## Determination of the biaxial strain in the (001) plane at which TiN (rock salt) attains a prescribed Fermi velocity

This problem asks for the biaxial strain in the (001) plane that brings the Fermi velocity of TiN (rock salt) to 6.993 ×10⁵ m/s, within 0.020 ×10⁵ m/s. Each run is a PBE calculation in FLEUR MaX-R8.1. Prior to the calculations, each crystal structure had been relaxed with PBEsol. The settings for which runs can be made are limited to -1, 0, +1 and +2 %. Values between or beyond these cannot be calculated.

The initial calculation at 0 % yields 7.273 ×10⁵ m/s. The value is too high, but the direction in which to move is not yet known. A second run is therefore made at +1 %, giving 7.130 ×10⁵ m/s.

Taking the last two runs and assuming a straight line, the target is expected near +2.0 %. The nearest possible setting is +2 %, and it gives 6.992 ×10⁵ m/s. The result agrees with the target of 6.993 ×10⁵ m/s within the tolerance, so the search is complete after three runs.